Finding the pressure at which BaF2 (fluorite) reaches a chosen minimum direct gap

Using GPAW 26.7.0 with PBEsol, several runs were made to find the pressure at which BaF2 (fluorite) has a minimum direct gap of 7.21 eV, allowing a difference of 0.02 eV. Calculations can only be carried out at the following settings: 0, 2, 4, 6 and 8 GPa.

The first run, at 0 GPa, gives 6.82 eV. Since the first result was too low and it came from the setting at the very end of the range, the search had to move in the only direction left. This led to 2 GPa, which gave 6.96 eV. A linear estimate from the last two runs gives about 5.6 GPa. The next run is therefore made at 6 GPa, the nearest available setting, and gives 7.21 eV. This result is close enough to the target of 7.21 eV, and the search stops after three runs.